Among 11 films that contain oxygen we look for a crystal whose ionisation energy is 7.92 eV to within 0.10 eV. Each candidate is calculated separately with HSEsol, using the unnamed plane-wave code. All calculations used structures previously relaxed with r2SCAN. The table below gives the band gap of every candidate, taken from earlier calculations.

```
candidate	crystal structure	film	band gap (eV)
NaIO4(001)	I4_1/a	11.4 Å	4.0
MgZnO2(010)	C2/m	4.5 Å	1.6
TiZnO3(0001)	R-3	4.6 Å	4.5
MgTiO3(0001)	R-3	13.9 Å	5.2
Cs2O(11-20)	R-3m	4.1 Å	1.7
MgZn4O5(100)	C2/m	8.7 Å	0.8
Mg3Zn2CdO6(10-10)	P31m	10.0 Å	3.3
ThSiO4(110)	I4_1/amd	5.0 Å	5.3
TaVO5(010)	P2_1/m	7.5 Å	3.1
CdO(001)	P4_2/mnm	7.2 Å	1.8
LiNbO3(001)	C2/c	14.7 Å	4.1
```

For films that contain oxygen, earlier results indicate that a larger band gap mostly goes with a higher ionisation energy. The search uses this relation.

1. The first candidate is TiZnO3(0001). Its ionisation energy comes out as 6.97 eV.
2. The value is too low. Moving to a larger band gap, we calculate ThSiO4(110), whose band gap is 5.3 eV, and obtain 7.90 eV.

This matches the target of 7.92 eV within the tolerance. The crystal sought has been found.